The goal is to find the biaxial strain in the (001) plane at which the volume per atom of RbKAu2 (Heusler) comes to 34.4 Å³, give or take 0.1 Å³. The tool for this is PBE, run in VASP 6.6.1. The calculations could be run only at -2.4, -1.6, -0.8 and 0 %.

We start at -1.6 %. The result is 34.1 Å³. So far the value is too low. Physics tells us that stretching a crystal usually gives it more volume. That points the search toward 0 %. The run there gives 34.8 Å³. By a linear estimate, the target lies near -0.91 %. The next run uses the closest setting, -0.8 %. It returns 34.4 Å³. That is within the tolerance, so the search ends here.